The aim is to identify, among 13 barium-doped crystals, one whose substitution energy equals 1.74 eV within 0.20 eV. Each candidate is calculated separately in VASP 6.6.1 using PBE. The distance to the site's neighbours of each candidate is known from earlier calculations and is listed below.

| candidate | crystal structure | defect | mean distance to neighbours (Å) |
|---|---|---|---|
| LaNdH6 | R-3m | Ba-doped, cell of 32 atoms | 2.56 |
| Rb | bcc | Ba-doped, cell of 32 atoms | 4.87 |
| LaC2 | I4/mmm | Ba-doped, cell of 24 atoms | 2.94 |
| K2PH4N | Pm | Ba-doped, cell of 32 atoms | 3.34 |
| KAuC2N2 | R-3 | Ba-doped, cell of 36 atoms | 2.82 |
| SrCu2O2 | I4_1/amd | Ba-doped, cell of 30 atoms | 2.81 |
| La2O3 | P-3m1 | Ba-doped, cell of 30 atoms | 2.75 |
| SrPt2 | cubic Laves | Ba-doped, cell of 24 atoms | 3.34 |
| LaYAl2O6 | R32 | Ba-doped, cell of 40 atoms | 2.56 |
| Y2TaNbO8 | C2 | Ba-doped, cell of 24 atoms | 2.66 |
| Sr2HfO4 | Pbam | Ba-doped, cell of 28 atoms | 2.70 |
| SrBe3O4 | P-62c | Ba-doped, cell of 48 atoms | 2.93 |
| CsHF2 | I4/mcm | Ba-doped, cell of 32 atoms | 2.75 |

The search is guided by earlier results for barium-doped crystals: in these, a larger distance to the site's neighbours is mostly accompanied by a lower substitution energy. The first candidate is Ba-doped Rb, whose substitution energy comes out as 0.54 eV. This lies below the target. With its smaller distance to the site's neighbours of 3.34 Å, Ba-doped SrPt2 is calculated next and gives 0.29 eV. Contrary to expectation, Ba-doped SrPt2 gives a value further from the target. The distance to the site's neighbours is evidently not the only factor, and the search proceeds. With the value too low, Ba-doped SrBe3O4 is chosen next for its smaller distance to the site's neighbours of 2.93 Å. The calculation returns 0.46 eV. With the value too low, Ba-doped LaNdH6 is chosen next for its smaller distance to the site's neighbours of 2.56 Å. The calculation returns 1.86 eV. The result is within the tolerance, and the search ends with this crystal.